At what biaxial strain in the (001) plane does CoSi2 (fluorite) reach a density of 5.165 g/cm³, within 0.007 g/cm³? To find out, I run calculations with PET-OMAD-S in UPET. The calculations can be set up at -1.5, -0.75, 0, +0.75 and +1.5 %, and at no other settings.

The run at 0 % comes out at 5.098 g/cm³.

The value so far is too low. Since stretching a crystal usually lowers its density, the next run moves to -0.75 %, which gives 5.133 g/cm³.

A linear estimate from the last two points puts the target near -1.44 %. I run at -1.5 %, the closest setting, and get 5.169 g/cm³.

With this result inside the tolerance, the search is complete after three runs.